Finding the strain along [1-100] under uniaxial stress at which GaInO3 (R-3) attains a chosen mean nearest-neighbour distance

Using PET-OMat-S in UPET, I searched for the strain along [1-100] under uniaxial stress at which the calculated mean nearest-neighbour distance of GaInO3 (R-3) equals 2.0050 Å to within 0.0005 Å. Calculations can be carried out only at the following settings: -2.4, -1.6, -0.8 and 0 %.

The first run, at 0 %, gave 2.0128 Å.
The value obtained so far was too high. Since stretching a crystal usually moves its atoms apart, I chose -1.6 % as the next setting, which gave 2.0053 Å.
The result agrees with the target within the tolerance, and the search was complete after two runs.